The question is at which pressure the product of resistivity and mean free path of ZnNiCu2 (P4/mmm) reaches 11.043 ×10⁻¹⁶ Ω m², within 0.010 ×10⁻¹⁶ Ω m². Calculations with PBEsol in VASP answer it. Calculations are available only at 0, 1.5, 3, 4.5 and 6 GPa.

The initial run at 0 GPa yields 11.374 ×10⁻¹⁶ Ω m².

The value from the first run, made at an extreme setting, exceeds the target. With the search thus confined to one side, 1.5 GPa follows and gives 11.238 ×10⁻¹⁶ Ω m².

Drawn through the last two runs, a straight line meets the target at about 3.7 GPa. The next run is at 3 GPa, the nearest setting, and gives 11.156 ×10⁻¹⁶ Ω m².

A straight line through the last two runs reaches the target at about 5.1 GPa. The nearest available setting, 4.5 GPa, gives 11.074 ×10⁻¹⁶ Ω m².

The direction was right but the step too small, so 6 GPa is tried next, giving 11.040 ×10⁻¹⁶ Ω m².

The search thus ends after five runs, the target of 11.043 ×10⁻¹⁶ Ω m² being met within the tolerance.

An interpolation between the runs places exactly 11.043 ×10⁻¹⁶ Ω m² at about 5.87 GPa.